**Determination of the share of Cu replaced by Al yielding a specified mean nearest-neighbour distance for Cu (fcc)**

The question is at which share of Cu replaced by Al the mean nearest-neighbour distance of Cu (fcc) comes to 2.6071 Å, within 0.0040 Å. It was answered by calculations with PBE using VASP 6.6.1. Only the values 0, 25, 50, 75 and 100 % can be sampled in the calculations.

The calculation at 100 %, the first of the series, gave 2.8583 Å. Since the first run, at the outermost setting, gave too high a value, only one direction was left open. Accordingly, 75 % was examined next, and 2.7792 Å was obtained. A straight line through the last two runs reaches the target at about 21 %. The nearest available setting, 25 %, gave 2.6098 Å. As this falls within the tolerance, no further settings were examined.

The table below gives every run in the sequence in which it was carried out.

```
share replaced (%)  mean nearest-neighbour distance (Å)
100                                              2.8583
75                                               2.7792
25                                               2.6098
```